Which of 12 crystals that contain aluminium has a maximum zone-centre phonon frequency without LO shift of 617 cm⁻¹, within 10 cm⁻¹? We calculate the maximum zone-centre phonon frequency without LO shift for one candidate at a time with MACE-MPA-0 in MACE 0.3.16. For all candidates, the mean atomic mass is known in advance:

| candidate | structure | mean atomic mass (u) |
|---|---|---|
| La2AlFeO6 | I4/m | 46 |
| Al4CoPtRu2 | Cmmm | 71 |
| AlCoCu | Pmmm | 50 |
| LaSc6AlN8 | Pmm2 | 34 |
| Al2FeRuO6 | R3 | 31 |
| TiAl2CoNi2 | Amm2 | 46 |
| ZnAl2O4 | I4/mmm | 26 |
| Al2Mo2CN3 | P3m1 | 37 |
| ScAlN2 | P-6m2 | 25 |
| TaNbAl12Mo2 | Pmmm | 49 |
| NbAlNiRu | P4mm | 70 |
| AlAuTe2 | P-3m1 | 120 |

The search relies on a rule for crystals that contain aluminium. From earlier results, those with a higher mean atomic mass mostly show a lower maximum zone-centre phonon frequency without LO shift.

First we calculate La2AlFeO6. The maximum zone-centre phonon frequency without LO shift is 584 cm⁻¹.

The result is below the target. Next is Al2Mo2CN3, whose mean atomic mass is lower, at 37 u. It gives 614 cm⁻¹.

This crystal meets the target of 617 cm⁻¹. The search ends here.